For MgZnCdO3 (P3m1), we search for the thickness of a film with (11-20) faces at which the band gap equals 1.48 eV within 0.02 eV. All runs use PBE in VASP. The set of possible settings consists of 5, 6.7, 8.4 and 10.1 Å and nothing in between.

A first run at 10.1 Å returns 1.12 eV. The first run uses the extreme setting and gives a value that is too low. Only settings on one side remain, so the search moves to 8.4 Å, which gives 1.19 eV. The value approaches the target without reaching it, so we run at 6.7 Å. The result is 1.35 eV. The last step went the right way but not far enough, so we go on to 5 Å. It gives 1.48 eV. We accept this result, since it falls within the tolerance around the target 1.48 eV. The search ends after four runs.